The aim was to find the biaxial strain in the (001) plane at which the mean nearest-neighbour distance of BiSb5Te9 (Cm) reached 3.0560 Å within 0.0020 Å. This was determined from PBE+D3(BJ) calculations in VASP 6.6.1. The grid of settings comprised -2.4, -1.2, 0, +1.2 and +2.4 % only.

The initial setting was 0 %, giving 3.0349 Å. The value obtained so far was too low. Since stretching a crystal usually moves its atoms apart, the next run used +1.2 %, which gave 3.0457 Å. According to a linear estimate based on the last two runs, the target lay at about +2.3 %. The next run was therefore made at +2.4 %, giving 3.0567 Å. This agreed with the target of 3.0560 Å within the tolerance, and no more runs were needed after three runs.